A search through crystals that contain tin for a given elastic constant C44

The task is to find a crystal among 8 crystals that contain tin whose elastic constant C44 is 180.73 GPa. A deviation of 1.00 GPa is allowed. We calculate one candidate after another with PET-MAD-S 1.6 in UPET.

The table below lists the volume per atom of each candidate from earlier calculations.

```
candidate         volume per atom (Å³)
CdSnAs2 (I-42d)                   28.4
Ag3Pd3Sn2 (R3m)                   17.3
SiGeSn2 (P-4m2)                   28.2
CdSnSb2 (I-42d)                   34.9
Ru4GeSn3 (R3)                     16.6
CdSnP2 (I-42d)                    25.5
SiSnC2 (I-42d)                    13.0
SiGe4Sn3 (P-43m)                  26.9
```

Earlier results for crystals that contain tin show a trend. Those with a larger volume per atom mostly have a lower elastic constant C44. We use this to choose the next candidate. First comes CdSnP2. The calculated elastic constant C44 is 36.75 GPa. The result is below the target. The next candidate should have a smaller volume per atom. We take Ru4GeSn3, whose volume per atom is 16.6 Å³. It gives 55.30 GPa. This is too low. So we pick a crystal with a smaller volume per atom: SiSnC2, with 13.0 Å³. It gives 180.71 GPa. This crystal meets the tolerance. The search ends after three runs.